Using PBEsol in Quantum ESPRESSO 7.5, I looked for the share of Sr replaced by Ba at which the transverse speed of sound of SrCl2 (fluorite) equals 1.94 km/s to within 0.01 km/s. I could only run the calculations at 0, 25, 50, 75 and 100 %, so the answer has to come from those settings.

I started at 25 % and got 2.06 km/s. That is too high, and one run does not tell me which way to go, so I tried 50 % next. It gives 1.99 km/s.

The linear estimate from the last two runs is about 68 %. The nearest setting I can use is 75 %, which gives 1.94 km/s. This is within the tolerance, so the search is over.